## Screening crystals of space group R-3m that contain nitrogen by mean nearest-neighbour distance

We search 12 crystals of space group R-3m that contain nitrogen for a mean nearest-neighbour distance of 2.5716 Å, within 0.0300 Å. Candidates are calculated one by one with PBE in VASP.

The table gives the known mean atomic mass of each candidate.

| candidate | mean atomic mass (u) |
|---|---|
| Hf3Ti4N7 | 59 |
| Sr2NCl | 56 |
| TiSiN2 | 26 |
| Ti3Si3N8 | 24 |
| Zr5CN4 | 52 |
| Sc3GaN4 | 33 |
| Ge3Sn3N8 | 49 |
| In2SeN | 81 |
| YAl4N5 | 27 |
| Sc2Ga2InN5 | 41 |
| CaCN2 | 20 |
| YGa4N5 | 44 |

Earlier results for crystals of space group R-3m that contain nitrogen link the two properties: a higher mean atomic mass usually means a larger mean nearest-neighbour distance. We use this to choose.

Starting with TiSiN2, we obtain 1.9902 Å. This lies below the target. We move to a higher mean atomic mass and pick Hf3Ti4N7 (59 u). It gives 2.1835 Å. That is too low. So we take a crystal with a higher mean atomic mass: In2SeN, at 81 u. It gives 2.5755 Å. This is the crystal we looked for.